We have 11 crystals of space group Cm. We want one whose formation energy is −2.0368 eV/atom, give or take 0.1000 eV/atom. The formation energy comes from SevenNet-0 calculations in SevenNet 0.13.0, one crystal after another.

From earlier calculations, the volume per atom of each candidate is known:

| candidate | volume per atom (Å³) |
|---|---|
| MgZnO2 | 12.317 |
| Sc4In2O9 | 11.895 |
| ZnCdSe2 | 26.694 |
| Al3Ga3Sb2As4 | 25.580 |
| In6PN5 | 17.579 |
| ScAl2GaSiO8 | 10.614 |
| Mg2Zn3O5 | 12.364 |
| Mg5ZnO6 | 11.425 |
| Mg3Zn3Cd2O8 | 13.427 |
| Lu2HfSiO7 | 14.190 |
| TaAgPt3 | 16.269 |

Among crystals of space group Cm, earlier results link volume per atom and formation energy: those with a larger volume per atom mostly have a higher formation energy. This helps us pick.

1. The first candidate is ZnCdSe2. Its formation energy comes out at −0.6612 eV/atom.
2. Since the result is too high, we choose a crystal with a smaller volume per atom. This is In6PN5, at 17.579 Å³. Its result is 0.1063 eV/atom.
3. In6PN5 breaks the rule of thumb. Its result moved away from the target. Clearly volume per atom is not the only factor. We go on. Since the result is too high, we choose a crystal with a smaller volume per atom. This is ScAl2GaSiO8, at 10.614 Å³. Its result is −2.7205 eV/atom.
4. A straight line through the last two results puts the target at a volume per atom of about 12.299 Å³. Of the remaining candidates, MgZnO2 comes nearest (12.317 Å³). It gives −2.0700 eV/atom.

This crystal meets the target of −2.0368 eV/atom. The search ends after four runs.